We want the mean nearest-neighbour distance of ZnO (wurtzite) to come to 1.9648 Å, give or take 0.0008 Å, by changing the strain along [0001] under uniaxial stress. Each run is a calculation with Tersoff in LAMMPS. Only the following settings are available for runs: -2, -1, 0, +1 and +2 %.

Starting at 0 %, we find 1.9712 Å. At this stage the value is too high. Physics helps with the next step: stretching a crystal usually moves its atoms apart. We therefore choose -1 %, which gives 1.9643 Å. Since this is within the tolerance, the search is finished after two runs.